The aim was to find, among 15 crystals of space group P-3m1, a crystal whose band gap equals 1.683 eV to within 0.090 eV. Each candidate was calculated in turn using PBEsol in PySCF 2.15.1. Prior to these calculations, all structures were relaxed with r2SCAN.

Below, the candidates are listed together with their previously known mean atomic mass.

| candidate | mean atomic mass (u) |
|---|---|
| LiIrS2 | 65.8 |
| BaAl2C2 | 43.1 |
| CsAu3S2 | 131.3 |
| K2AgI3 | 94.5 |
| Rb2AgI3 | 109.9 |
| TaCrAlC | 68.0 |
| CsAu3Te2 | 163.2 |
| SrAl2C2 | 33.1 |
| SrCa2P2 | 45.9 |
| SrCa2Sb2 | 82.3 |
| Cs3P2Br9 | 84.3 |
| Zr2HfS6 | 61.5 |
| CaAl2C2 | 23.6 |
| Rh3Si2 | 73.0 |
| KIrS2 | 73.9 |

Among crystals of space group P-3m1, earlier results show that a higher mean atomic mass generally goes with a larger band gap. This trend guided the choice of candidates. For the first candidate, CsAu3S2, the calculation gave 2.008 eV. To lower the value, a candidate with a lower mean atomic mass was selected. Rb2AgI3, with 109.9 u, gave 2.224 eV. Against expectation, Rb2AgI3 took the value further from the target. The mean atomic mass therefore does not determine the outcome on its own, and the search proceeded. Since the value was too high, Cs3P2Br9 was calculated next, its mean atomic mass of 84.3 u being lower. The result was 1.702 eV. This crystal thus satisfies the target of 1.683 eV and concludes the search.